Of 12 crystals that contain aluminium, we looked for one with a density of 2.514 g/cm³ to within 0.200 g/cm³, calculating the density with PET-OMat-S in UPET for one candidate at a time. The table gives the mean atomic mass of each candidate, known in advance.

| candidate | structure | mean atomic mass (u) |
|---|---|---|
| Al2SbAs | P3m1 | 63 |
| Ti2AlRu | Heusler | 56 |
| AlCu7 | Fm-3m | 59 |
| AlAgSe2 | I-42d | 73 |
| Al4Ag | I4/mmm | 43 |
| Al6Co2NiIr3 | P-3m1 | 76 |
| Al3CuPt | P3m1 | 68 |
| Al3InBi3As | Cm | 112 |
| Al3NiPd | P3m1 | 49 |
| AlAgTe2 | I-42d | 98 |
| VAl2 | P6/mmm | 35 |
| MgAlB2C2 | Pmm2 | 16 |

Earlier results for crystals that contain aluminium showed that those with a higher mean atomic mass mostly had a higher density, and this guided the choice.

We started with Al4Ag, which gave 4.302 g/cm³. This was too high, so the next candidate had a lower mean atomic mass: MgAlB2C2, at 16 u. It gave 2.507 g/cm³. This was the crystal being looked for, and the search ended there.